For Pb3O4 (Pbam), the biaxial strain in the (100) plane is sought at which the volume per atom equals 16.63 Å³ within a tolerance of 0.04 Å³. The volume per atom is calculated with PBEsol using the unnamed code. Calculations are available only at -1.5, -0.75, 0, +0.75 and +1.5 %.

The first run, at -1.5 %, gives 16.24 Å³. The value obtained so far is too low. Since stretching a crystal usually gives it more volume, the next setting is -0.75 %, which gives 16.43 Å³. A straight line through the last two runs reaches the target at about +0.04 %. The nearest available setting lies at 0 %, where the result is 16.61 Å³. This is within the tolerance of the target, and the search ends here.